## Dependence of the minimum direct gap of TaCuAg2Te4 (P-42m) on pressure

This section determines, by r2SCAN calculations in the unnamed code, the pressure that brings the minimum direct gap of TaCuAg2Te4 (P-42m) to 1.74 eV within 0.01 eV. Runs can be performed at 0, 1.5, 3 and 6 GPa, and at no other setting.

The first run, at 6 GPa, gives 1.47 eV. An extreme setting was used first and gave a value below the target. The search is thus confined to the settings on the opposite side, of which 1.5 GPa is taken next. It yields 1.78 eV. Bracket: 1.5 GPa to 6 GPa. Next run at 3 GPa: 1.75 eV. The tolerance is met, and no further runs are needed. The search took three runs.